Goal of this workflow: a band gap of 2.775 eV (within 0.010 eV) for Ba2SnO4 (I4/mmm), reached by adjusting the biaxial strain in the (001) plane. Each run is a PBE calculation in GPAW. Calculations are possible at -3.6, -2.4, -1.2 and 0 %, and at no other settings.

Our first setting is 0 %, which gives 2.555 eV. With the first run at the end of the range already too low, every remaining candidate lies on one side. The workflow picks -1.2 % and obtains 2.635 eV. From the last two runs, a linear estimate lands at about -3.3 %. The closest setting we have is -3.6 %. There the value is 2.780 eV. The result falls within the tolerance, which completes the search.